In this section I look for the biaxial strain in the (100) plane that brings the density of TaVO5 (Pmn2_1) to 5.538 g/cm³, within 0.020 g/cm³, with calculations done in the unnamed plane-wave code at the PBE level. Only the settings -3, -1.5, 0, +1.5 and +3 % were available for the runs.

At -3 %, the first calculation gives 5.761 g/cm³.

Physics gives a clear hint here: stretching a crystal usually lowers its density. With the value too high, the next setting to try was 0 %, and it produced 5.551 g/cm³. This meets the target of 5.538 g/cm³ within the tolerance, which brought the search to an end.